**Finding the biaxial strain in the (100) plane at which Al2GaN3 (C222) reaches a target density**

Which biaxial strain in the (100) plane gives Al2GaN3 (C222) a density of 4.05 g/cm³? We accept results within 0.01 g/cm³. The calculations use UPET with PET-OMat-S. The available settings are 0, +1, +2 and +3 %. Runs at any other setting are not possible.

The first setting is +2 %. It gives 4.08 g/cm³.

The last run gives a value that is too high. The next setting follows from the fact that stretching a crystal usually lowers its density. It is +3 %, and it gives 4.05 g/cm³.

It is within the tolerance. So two runs were enough to reach the target.